Using Quantum ESPRESSO at the PBEsol+D3(BJ) level, I search for the biaxial strain in the (001) plane that brings the band gap of CsPbCl3 (cubic perovskite) to 1.658 eV, with a tolerance of 0.020 eV. The structures used here had been relaxed beforehand with PBEsol, a different method. The settings available to me were -3, -2, -1 and 0 %, and I have no results in between.

I start at 0 % and obtain 1.809 eV.

My first result, obtained at one limit of the settings, exceeded the target. With only one direction left to explore, I ran -1 % next and obtained 1.661 eV.

This matches the target of 1.658 eV within the tolerance, so I stopped the search after two runs.